### Crystals that contain aluminium: selection by formation energy

Goal: a formation energy of -0.230 eV/atom, within 0.040 eV/atom, among 12 crystals that contain aluminium. Method PET-OMat-S, program UPET, one crystal per run.

From earlier calculations, mean nearest-neighbour distance is already available for each candidate:

\begin{tabular}{lrr}
\hline
candidate & structure & mean nearest-neighbour distance (Å) \\
\hline
Al2In2Sb3As & Imm2 & 2.776 \\
Al3GaSb2As2 & Fmm2 & 2.557 \\
Al4Sb3As & P-43m & 2.593 \\
Nb3Al & Immm & 2.819 \\
AlBN2 & P-4m2 & 1.703 \\
TiNbAl2Ni4 & P4/mmm & 2.564 \\
Mg2AlCuSe4 & I-42m & 2.470 \\
NbAl3Mo4 & P4/mmm & 2.654 \\
AlCo3Pb2 & I4/mmm & 2.654 \\
Al5GaSb2As3P & Pm & 2.495 \\
TaAl5 & R32 & 2.769 \\
Al3Ga2As5 & R3m & 2.485 \\
\hline
\end{tabular}

The choice of candidates relies on earlier results for crystals that contain aluminium, in which a larger mean nearest-neighbour distance has mostly come with a higher formation energy.

NbAl3Mo4 first. Result -0.044 eV/atom.

Above target, so smaller mean nearest-neighbour distance next: Al5GaSb2As3P, mean nearest-neighbour distance 2.495 Å, gives -0.339 eV/atom.

Estimate by straight line: mean nearest-neighbour distance ≈ 2.554 Å. Next Al3GaSb2As2 (2.557 Å): -0.264 eV/atom.

Accepted as the crystal looked for. Total: three runs.